Search among crystals that contain titanium for a target Young's modulus

We require a crystal, from 13 crystals that contain titanium, whose Young's modulus is 111.8 GPa (tolerance 10.0 GPa). Each candidate is calculated in turn with GPAW at the LDA level. Previous calculations provide the formation energy for each candidate, as follows.

```json
[
  {"candidate": "Ti2MnCr", "structure": "Heusler", "formation energy (eV/atom)": -0.088},
  {"candidate": "TiTaRh6", "structure": "Fm-3m", "formation energy (eV/atom)": -0.640},
  {"candidate": "TiAl2B6", "structure": "R-3m", "formation energy (eV/atom)": -0.359},
  {"candidate": "TiTaC2", "structure": "P4/mmm", "formation energy (eV/atom)": -0.871},
  {"candidate": "TiAlCu", "structure": "I4mm", "formation energy (eV/atom)": -0.312},
  {"candidate": "TiSiSe", "structure": "P4/nmm", "formation energy (eV/atom)": -0.980},
  {"candidate": "TiBeSi", "structure": "P6_3/mmc", "formation energy (eV/atom)": -0.595},
  {"candidate": "Ti3InN4", "structure": "Pm-3m", "formation energy (eV/atom)": -1.351},
  {"candidate": "TiAlCu2", "structure": "Heusler", "formation energy (eV/atom)": -0.342},
  {"candidate": "TiGaCu2", "structure": "Heusler", "formation energy (eV/atom)": -0.286},
  {"candidate": "TiAlAu", "structure": "half-Heusler", "formation energy (eV/atom)": -0.511},
  {"candidate": "TiInCu2", "structure": "Heusler", "formation energy (eV/atom)": -0.184},
  {"candidate": "TiCoAs", "structure": "half-Heusler", "formation energy (eV/atom)": -0.966}
]
```

Earlier results for crystals that contain titanium show that those with a higher formation energy mostly have a lower Young's modulus. This guides the choice of candidates.

The first candidate is TiTaRh6, with a Young's modulus of 418.9 GPa. Since the value is too high, the search moves to a higher formation energy and takes Ti2MnCr (−0.088 eV/atom), which yields 112.8 GPa. That identifies the crystal sought. The search is complete after two runs.